This memo records a search for the pressure at which AlBAs2 (P-4m2) has a minimum direct gap of 0.602 eV, within 0.005 eV, using LDA in GPAW 26.7.0. The crystal structures were relaxed beforehand with a different method, PBEsol. Calculations can be carried out for 0, 2, 4 and 6 GPa only, and at no other setting.

A first calculation at 6 GPa returns 0.533 eV. The extreme setting used first gave a value below the target, so the search continues on one side only, with 2 GPa. The result is 0.599 eV. This is within tolerance of the target, and the search ends.